The task is to find the pressure at which the density of ZrHfN2 (P3m1) reaches 10.91 g/cm³, within 0.02 g/cm³. Calculations with PBEsol in VASP 6.6.1 answer this. Calculations are available only at 0, 3, 6 and 12 GPa.

The starting point is 0 GPa. There the value is 10.69 g/cm³. A result that is too low calls for a change of setting. The change is chosen because pressure raises the density. 6 GPa is taken next. It yields 10.91 g/cm³. The result matches the target of 10.91 g/cm³ within the tolerance. No further run is needed.